### Matching a required lattice parameter a within crystals of space group F-43m that contain iridium

We search 10 crystals of space group F-43m that contain iridium for a lattice parameter a of 7.1911 Å within 0.0600 Å, running PBEsol in VASP on one candidate after another.

We have the mean atomic mass for all candidates in advance, as listed here.

```
candidate  mean atomic mass (u)
Li2CdIr                   79.63
ScZrIr4                  150.84
GdScIr4                  161.85
TiAlCuIr                  82.65
MgZrInIr                 105.64
ScTiIr4                  143.62
Li2ZnIr                   67.87
TiCu2Ir                   91.79
TiAlIr4                  140.62
ScHfIr4                  165.39
```

Among crystals of space group F-43m that contain iridium, those with a higher mean atomic mass mostly have a larger lattice parameter a, according to earlier results. We use this to choose the next candidate.

First, ScHfIr4 yields 7.3218 Å.

To bring the value down, we pick a crystal with a lower mean atomic mass, GdScIr4 at 161.85 u. It gives 7.4275 Å.

GdScIr4 breaks the rule of thumb and moves the value away from the target. Other factors besides mean atomic mass clearly matter, so the search proceeds. To bring the value down, we pick a crystal with a lower mean atomic mass, ScZrIr4 at 150.84 u. It gives 7.3381 Å.

A straight line through the last two results puts the target at a mean atomic mass of about 132.74 u. The closest remaining candidate is TiAlIr4, at 140.62 u, and it gives 7.2107 Å.

That result matches the target within the tolerance, and this crystal is the one the search looks for.